For FeB2 (Pnma), we seek the biaxial strain in the (010) plane that yields a strain normal to the plane of 0.5 % to within 0.1 %, by means of PET-OMat-S+D3(BJ) calculations in UPET 0.3.1. Runs are available exclusively at -2, -1, +1 and +2 %, and no intermediate settings were examined.

A first run is performed at +1 % and gives -0.5 %. The result to date is too low. It is established that a crystal that is stretched in a plane usually gets thinner across it, so the search continues with -1 %, for which a value of 0.5 % is obtained. With 0.5 % at -1 %, the target is met after two runs.